I want to find, among 13 crystals that contain niobium, one with a maximum zone-centre phonon frequency without LO shift of 348 cm⁻¹, within 20 cm⁻¹. I compute the candidates one after another with PET-MAD-S 1.6 in UPET.

Before starting, I collect the known volume per atom of each candidate from earlier calculations in a table.

| candidate | structure | volume per atom (Å³) |
|---|---|---|
| Ta4NbC5 | P-6m2 | 11.60 |
| Nb2BP | P6_3/mmc | 14.17 |
| NbW2Ge6 | C222 | 15.31 |
| NbCu2Pt | P4/mmm | 14.38 |
| Ta2NbWS8 | P2/m | 19.03 |
| Ta3Nb3AsP5 | Cm | 16.11 |
| Nb3Ga3N8 | Pm | 13.89 |
| NbWSiC | Pmm2 | 13.61 |
| Ta2NbRu3 | P4/mmm | 15.89 |
| NbP | WC type | 15.97 |
| Ta2Nb2Mo2C3 | C2/m | 13.43 |
| ZrHf2NbN4 | P-6m2 | 11.41 |
| TiNbSi2 | P-6m2 | 15.47 |

In earlier results for crystals that contain niobium, the ones with a larger volume per atom have mostly shown a lower maximum zone-centre phonon frequency without LO shift. This guides which candidate I try next. The first candidate is TiNbSi2, which gives 416 cm⁻¹. With the result above the target, I go to a larger volume per atom and calculate NbP (15.97 Å³). It gives 353 cm⁻¹. The result is close enough to 348 cm⁻¹, so this crystal is my answer.